## A prescribed density for ScVC2 (R-3m) and the biaxial strain in the (10-10) plane required to reach it

The biaxial strain in the (10-10) plane at which the density of ScVC2 (R-3m) attains 4.706 g/cm³, to within 0.020 g/cm³, is to be determined. For this purpose, calculations are carried out with PBE using Quantum ESPRESSO. The settings open to calculation are restricted to -2.4, -1.2, 0, +1.2 and +2.4 %.

A first calculation is made at 0 %, giving 4.752 g/cm³.

The value obtained so far is too high. Since stretching a crystal usually lowers its density, the next run is made at +2.4 %, which gives 4.599 g/cm³.

A straight line through the last two runs reaches the target at about +0.7 %. The nearest available setting is +1.2 %, which gives 4.675 g/cm³.

Between 0 % and +1.2 %, which are adjacent among the available settings, the result passes through the target of 4.706 g/cm³. Neither setting, however, gives a value within the tolerance. The nearest value, 4.675 g/cm³, is found at +1.2 %, and a straight line between the two results meets the target at about +0.7 %.